The question here is which strain along [100] under uniaxial stress gives KMoS2 (P-1) a density of 4.176 g/cm³, within 0.004 g/cm³. It is answered by a series of PBE calculations in SIESTA 5.4.2. Calculations are available only at the settings -2, -1, 0, +1 and +2 %.

Starting at −1 %, the calculation produces 4.156 g/cm³. It is established that stretching a crystal usually lowers its density. Since the value so far is too low, the search moved to −2 %, where the calculation gave 4.179 g/cm³. That result is within the tolerance, and the search is complete after two runs. Exactly 4.176 g/cm³ would correspond, by interpolation between the runs, to about −1.87 %.